Determination of the share of W replaced by Ta at which WSiGe (Cm) attains a target mean nearest-neighbour distance

The share of W replaced by Ta at which the mean nearest-neighbour distance of WSiGe (Cm) reaches 2.665 Å, within 0.002 Å, was sought by calculations at the PBEsol level with the unnamed plane-wave code. Calculations can be performed only at the following settings: 0, 25, 50, 75 and 100 %.

The first run, at 25 %, gave 2.633 Å. The first value lies below the target. To establish which way to proceed, a second run was carried out at 0 %. The result was 2.619 Å. A straight line through the last two runs reaches the target at about 82 %. The nearest available setting, 75 %, was used next and gave 2.672 Å. The target falls between the values obtained at 25 % and 75 %. An intermediate run at 50 % gave 2.660 Å. No setting reaches the target within the tolerance. The target of 2.665 Å lies between the results for the neighbouring settings 50 % and 75 %, but neither result is close enough. The closest is obtained with 50 %, at 2.660 Å. A straight line between the two results reaches the target at about 60 %.